## Finding a crystal with a chosen shear modulus among crystals that contain nitrogen

Which of 13 crystals that contain nitrogen has a shear modulus of 40.1 GPa, within 5.0 GPa? We calculate the shear modulus for one candidate at a time. Each run uses PET-OMat-S in UPET 0.3.1. The table below lists the formation energy of each candidate from earlier calculations.

```
candidate          formation energy (eV/atom)
ZrNb7N8 (P2/m)                        −1.0433
VW3N4 (P3m1)                          −0.3389
VN (WC type)                          −1.2327
Si3N4 (P6_3/m)                        −1.1613
ZrHf2VN4 (Cmmm)                       −1.5873
Al4SbPN2 (Pmm2)                       −0.5552
NbCr4N5 (Immm)                        −0.5356
Zr2Hf2NbN5 (R-3m)                     −1.6574
ZrHf2MoN4 (P2/m)                      −1.4372
Ti3NbN4 (Pm-3m)                       −1.5547
Nb3AlC2N2 (Cm)                        −0.4570
YAlGaN3 (Cc)                          −1.1606
NbCrW2N4 (P3m1)                       −0.5478
```

Earlier data on crystals that contain nitrogen help here. In these, the shear modulus is mostly lower where the formation energy is higher. This tells us which candidate to try.

We start with ZrNb7N8. The result is 97.4 GPa. The result is above the target. The next candidate should have a higher formation energy. We take Al4SbPN2, whose formation energy is −0.5552 eV/atom. It gives 38.0 GPa. This is the crystal we were looking for. The search stops here.